This page records a search for the share of As replaced by Sn that brings the lattice parameter a of ThSc3As4 (Pm-3m) to 5.684 Å (tolerance 0.004 Å), using MACE-MPA-0 in MACE. Runs are possible at 0, 6.25, 12.5 and 25 % and at no other settings.

At 12.5 % the result is 5.722 Å. The result is too high. I made a second run at 6.25 % to find the direction, and it gives 5.703 Å.

Right direction, not far enough yet. Next is 0 %, giving 5.683 Å. That is close enough to 5.684 Å, so I ended the search here. If I interpolate between runs, the setting for exactly 5.684 Å is about 0.31 %.